We sought the pressure at which the lattice parameter a of ZrO2 (P4_2/nmc) reaches 3.5316 Å, within 0.0010 Å. The lattice parameter a was calculated with LDA in the unnamed plane-wave code. Only 0, 1.5, 3 and 6 GPa are available as settings for the runs.

We started at 0 GPa. This gives 3.5574 Å. The current result is too high. Because pressure usually shortens the lattice parameters, the search moved to 1.5 GPa, which gave 3.5506 Å. The linear estimate is 5.7 GPa. The nearest setting we can use is 6 GPa. It gives 3.5312 Å. This lies within the tolerance, which ends the search after three runs.